Among 11 crystals that contain copper, we are looking for one whose formation energy is −1.274 eV/atom, to within 0.060 eV/atom. Each candidate is calculated in turn with MACE-MPA-0+D3(BJ) in MACE 0.3.16.

Earlier calculations provide the volume per atom of every candidate, as listed here.

```
candidate          volume per atom (Å³)
TlCu7O4 (P2/m)                   14.111
CuSO3 (P2_1/m)                   12.176
VCu3Se2S2 (Cmm2)                 19.703
LaCuSO (P4/nmm)                  16.290
InCuI2Br2 (P2/m)                 29.552
CdCu2GeTe4 (I-4)                 28.473
Mn2CuBiSe4 (Cm)                  24.370
AlIn3Cu4O8 (C2/m)                13.018
Cu2HgSiSe4 (I-4)                 22.489
LiCuO (I4/mmm)                   11.326
CuSbPI (P3m1)                    23.233
```

Among crystals that contain copper, a larger volume per atom usually goes with a higher formation energy, according to earlier results. This helps us decide which candidate to try next. Our first calculation is for Cu2HgSiSe4, with a result of −0.253 eV/atom. We are too high, which points to a crystal with a smaller volume per atom. With 12.176 Å³, CuSO3 fits, and it gives −0.743 eV/atom. Too high. The next candidate should have a smaller volume per atom, so we pick LiCuO, with 11.326 Å³, and get −1.289 eV/atom. So this crystal is the one we were searching for, and we can stop here.